I want the pressure at which the volume per atom of Au2Bi (P6_3/mmc) reaches 21.098 Å³, within 0.010 Å³. I calculate it with PBEsol in VASP. I can only run the calculation at 0, 0.5, 1 and 1.5 GPa.

At 1 GPa the result is 21.006 Å³.

Current result: too low. Because pressure lowers the volume per atom, the next setting is 0 GPa. It gives 21.198 Å³.

From a straight line through the last two runs: about 0.52 GPa. Next run at 0.5 GPa, the closest I can use. Result: 21.101 Å³.

That is within the tolerance, so I stop here.